Finding the biaxial strain in the (0001) plane that gives AlN (wurtzite) a chosen mean nearest-neighbour distance

Our target is a mean nearest-neighbour distance of 1.8637 Å for AlN (wurtzite), with a tolerance of 0.0010 Å. The setting we vary is the biaxial strain in the (0001) plane, and each run uses LDA in GPAW 26.7.0. The workflow can run calculations only at -2.25, -1.5, -0.75 and 0 %.

Our first setting is 0 %. The result is 1.8800 Å.

The current value is too high. Since stretching a crystal usually moves its atoms apart, the next setting has to lie on the side that corrects this, which is -1.5 %. It gives 1.8635 Å. With that, the target is reached within the tolerance and the workflow stops.